Among 12 crystals of four elements, I looked for one with a maximum zone-centre phonon frequency without LO shift of 752.6 cm⁻¹ to within 20.0 cm⁻¹. The calculations were done with PET-OMat-S in UPET, one candidate at a time.

Here is the mean nearest-neighbour distance of each candidate, as known from earlier calculations:

| candidate | structure | mean nearest-neighbour distance (Å) |
|---|---|---|
| Ti2AlCo4Ag | Cmmm | 2.51 |
| CoNi2PtSi8 | P4mm | 2.35 |
| ZrIrMo2Si4 | Pm | 2.49 |
| TaV4FeO12 | Cmmm | 1.94 |
| Zr2Co2SbP | R3m | 2.47 |
| LiFe3Co3Ge4 | R3m | 2.42 |
| CoNi2RuGe4 | Pm | 2.39 |
| Mn3Ga2Co6Sb | P-3m1 | 2.46 |
| Mn2NiAuAs2 | R3m | 2.48 |
| Ti3NbAl6Ni2 | P2/m | 2.58 |
| AlSbSe2O2 | Cmmm | 2.15 |
| SnPb2Se2S | I4mm | 2.92 |

Earlier results for crystals of four elements show that those with a larger mean nearest-neighbour distance mostly have a lower maximum zone-centre phonon frequency without LO shift, so I used that to guide the choice.

The first calculation, for LiFe3Co3Ge4, gave 470.7 cm⁻¹. That is too low, so the next candidate has a smaller mean nearest-neighbour distance: AlSbSe2O2, with 2.15 Å. It gave 748.8 cm⁻¹. With 748.8 cm⁻¹, AlSbSe2O2 meets the target of 752.6 cm⁻¹. In all, this took two runs.